Search over thickness of a film with (001) faces for CdO (rock salt). Target density of states near the Fermi level: 0.11 states/eV per atom ± 0.01 states/eV per atom. Method WC, program FLEUR. All structures were relaxed with r2SCAN before these calculations. The available settings are 4.7, 9.4, 14.1 and 18.8 Å, and no others can be run.

Run 1: 14.1 Å, result 0.20 states/eV per atom.

The value is above target. To find the direction, a second run at 18.8 Å gives 0.22 states/eV per atom.

The result moved away from the target, so 9.4 Å, on the other side, is next: 0.17 states/eV per atom.

Continuing past the last setting, 4.7 Å gives 0.12 states/eV per atom.

The target is met within tolerance after four runs. No further runs.

Below is each run from this entry, listed in the order it was made.

| thickness (Å) | DOS within 0.2 eV of the Fermi level (states/eV per atom) |
|---|---|
| 14.1 | 0.20 |
| 18.8 | 0.22 |
| 9.4 | 0.17 |
| 4.7 | 0.12 |